We want to find which of 16 crystals of two elements has a maximum zone-centre phonon frequency without LO shift of 843 cm⁻¹, within 30 cm⁻¹. We calculate the maximum zone-centre phonon frequency without LO shift for one candidate at a time with PBEsol in VASP. From earlier calculations, I already know the mean nearest-neighbour distance of every candidate:

```json
[
  {"candidate": "AuPd2 (Immm)", "mean nearest-neighbour distance (Å)": 2.78},
  {"candidate": "Co2Mo (P6_3/mmc)", "mean nearest-neighbour distance (Å)": 2.42},
  {"candidate": "MgPd3 (Cu3Au type)", "mean nearest-neighbour distance (Å)": 2.76},
  {"candidate": "Mo3P2 (P4/mbm)", "mean nearest-neighbour distance (Å)": 2.47},
  {"candidate": "TaW7 (P-4m2)", "mean nearest-neighbour distance (Å)": 2.60},
  {"candidate": "SnBi3 (R-3m)", "mean nearest-neighbour distance (Å)": 3.14},
  {"candidate": "SrAl2 (cubic Laves)", "mean nearest-neighbour distance (Å)": 3.07},
  {"candidate": "Hf2Zn (I4/mmm)", "mean nearest-neighbour distance (Å)": 2.87},
  {"candidate": "CaSi2 (I4_1/amd)", "mean nearest-neighbour distance (Å)": 2.55},
  {"candidate": "LiPt (CsCl type)", "mean nearest-neighbour distance (Å)": 2.52},
  {"candidate": "GeO2 (P4_12_12)", "mean nearest-neighbour distance (Å)": 1.75},
  {"candidate": "RuB2 (Pmmn)", "mean nearest-neighbour distance (Å)": 1.93},
  {"candidate": "Al5Ru (I4/mcm)", "mean nearest-neighbour distance (Å)": 2.55},
  {"candidate": "VSi2 (P6_222)", "mean nearest-neighbour distance (Å)": 2.47},
  {"candidate": "Ni3Si (Cu3Au type)", "mean nearest-neighbour distance (Å)": 2.45},
  {"candidate": "TiO2 (fluorite)", "mean nearest-neighbour distance (Å)": 2.07}
]
```

Among crystals of two elements, a larger mean nearest-neighbour distance mostly goes with a lower maximum zone-centre phonon frequency without LO shift, according to earlier results. This guides which candidate I pick next.

Our first calculation treats Hf2Zn and gives a maximum zone-centre phonon frequency without LO shift of 168 cm⁻¹. Because the result is too low, we move to a smaller mean nearest-neighbour distance and choose GeO2 (1.75 Å). Its result is 908 cm⁻¹. A linear estimate from the last two results points to a mean nearest-neighbour distance of about 1.85 Å. RuB2 comes closest among those left, with 1.93 Å, and gives 839 cm⁻¹. The search stops here, after three runs, because this crystal meets the target closely enough.